Selecting a candidate by effective hole mass from sheets that contain hafnium

Question: which of 13 sheets that contain hafnium has an effective hole mass of 0.28 mₑ, within 0.01 mₑ? The effective hole mass is calculated for one candidate at a time with r2SCAN+D3(BJ) in VASP 6.6.1. The table below lists the band gap of each candidate, taken from earlier calculations.

| candidate | form | band gap (eV) |
|---|---|---|
| ZrHfSe4 | 2 layers | 0.8 |
| Hf2TiS6 | single layer | 0.9 |
| HfPt2S6 | single layer | 1.8 |
| ZrHfS4 | 2 layers | 1.5 |
| HfSn2SeS5 | 2 layers | 1.0 |
| Hf2SnS6 | 2 layers | 1.4 |
| ZrHf2Te2S4 | 2 layers | 0.7 |
| HfSe2 | single layer | 1.0 |
| HfS2 | 2 layers | 1.6 |
| ZrHf2Se2S4 | single layer | 1.2 |
| ZrHf2Se6 | single layer | 0.9 |
| ZrHfSn2S8 | 2 layers | 1.6 |
| ZrHfTiS6 | 2 layers | 1.0 |

Guided by earlier results for sheets that contain hafnium, where a larger band gap mostly came with a larger effective hole mass, the search picks candidates accordingly. A first calculation for ZrHfSn2S8 returns 0.43 mₑ. That is too high, so a crystal with a smaller band gap is next: ZrHfS4, with a band gap of 1.5 eV. It gives 0.28 mₑ. This is the crystal the search was looking for, so it ends here.